Goal: a surface energy of 1.57 J/m², within 0.08 J/m², among 12 films with (11-20) faces. Candidates are calculated singly with PBE in VASP. From earlier calculations, the candidates have the following mean nearest-neighbour distances:

```
candidate       crystal structure    film  mean nearest-neighbour distance (Å)
AlGaO3(11-20)                 R3c   9.9 Å                                1.869
Bi4Te3(11-20)                R-3m   8.9 Å                                2.990
NbN(11-20)                WC type  11.8 Å                                2.177
Ga2SbAs(11-20)               P3m1  10.6 Å                                2.523
NaSbSeS(11-20)                R3m   6.1 Å                                2.595
PdBi(11-20)             NiAs type   6.5 Å                                2.803
CoNiAs2(11-20)              P-3m1   3.6 Å                                2.320
Ga3AsP2(11-20)               P3m1   5.9 Å                                2.382
AlInP2(11-20)                 R3m   6.1 Å                                2.404
Si2Pb(11-20)                 P3m1   6.3 Å                                2.528
ZnS(11-20)                 P6_3mc   5.8 Å                                2.294
HfNbN2(11-20)               P-6m2   6.1 Å                                2.099
```

Among films with (11-20) faces, a larger mean nearest-neighbour distance mostly goes with a lower surface energy, as earlier results show. The search uses this to pick candidates.

The calculation for ZnS(11-20), the first candidate, gives 0.42 J/m².

The result is too low. With a smaller mean nearest-neighbour distance of 1.869 Å, AlGaO3(11-20) is next and gives 1.56 J/m².

The match is within the tolerance, so the search over crystals is complete.